Which biaxial strain in the (001) plane gives Ni3RuSi8 (Cmmm) the required volume per atom

We search for the biaxial strain in the (001) plane that brings the volume per atom of Ni3RuSi8 (Cmmm) to 13.316 Å³ within 0.010 Å³, using PBEsol in VASP 6.6.1. The available runs cover -1, -0.5, 0, +0.5 and +1 % and no settings in between.

The first run, at -0.5 %, gives 13.387 Å³. The current result is too high, and stretching a crystal usually gives it more volume. The search therefore tries -1 % next and obtains 13.315 Å³. The result lies within the tolerance, which ends the search after two runs.